One candidate at a time, PET-MAD-S 1.6 calculations in UPET give the maximum zone-centre phonon frequency without LO shift of 12 crystals of space group Pm until one reaches 380.15 cm⁻¹, within 30.00 cm⁻¹.

For all candidates, the mean atomic mass is available beforehand:

```
candidate	mean atomic mass (u)
ZrCrO5	32
Al2Ga2PN3	33
Ga4Sb2AsP	79
CuAg5Bi2	128
MgCu3SeS3	49
Ga2In2SeS3	68
ScIn2BN4	43
TiSi2Ge3N8	31
AlGa2AsN4	37
Ga3InSb4	101
Ge5SnTe6	104
MgCd3SeS3	67
```

The choice rests on earlier results for crystals of space group Pm. There, the maximum zone-centre phonon frequency without LO shift is mostly lower where the mean atomic mass is higher.

ScIn2BN4 comes first, with a maximum zone-centre phonon frequency without LO shift of 1028.06 cm⁻¹. Above target, so Ga3InSb4 is chosen for its higher mean atomic mass of 101 u. It yields 214.46 cm⁻¹. A straight line through the last two results puts the target at a mean atomic mass of about 89 u. Closest among those left is Ga4Sb2AsP (79 u), which gives 339.57 cm⁻¹. Linear estimate from the last two results: a mean atomic mass near 72 u. Of the remaining candidates, Ga2In2SeS3, at 68 u, comes nearest. Result: 364.90 cm⁻¹. Done in four runs: this crystal is the one that was looked for.